Finding the right biaxial strain in the (001) plane for a chosen minimum direct gap in MgZnS2 (Cm)

The goal is a minimum direct gap of 3.11 eV for MgZnS2 (Cm), give or take 0.03 eV. The question is what biaxial strain in the (001) plane gets there. We use MS2 calculations in VASP 6.6.1 to find out. The crystal structures were relaxed beforehand with a different method, r2SCAN. Runs were possible at a fixed set of settings only. These were -1.2, 0, +1.2 and +2.4 %.

The search begins at 0 %, with a result of 3.33 eV. The result is above the target. We need a second point to learn the direction. At +2.4 %, we get 3.05 eV. Somewhere between 0 % and +2.4 % is the right setting. We test +1.2 % and get 3.19 eV. The best the search can offer is +2.4 %, with 3.05 eV. It is not within the tolerance. The target of 3.11 eV lies between the results for the neighbouring settings +1.2 % and +2.4 %. On a straight line between those results, it would be reached at about +1.9 %.

Here are all the runs from this search, in the order they were carried out.

| strain (%) | minimum direct gap (eV) |
|---|---|
| 0 | 3.33 |
| 2.4 | 3.05 |
| 1.2 | 3.19 |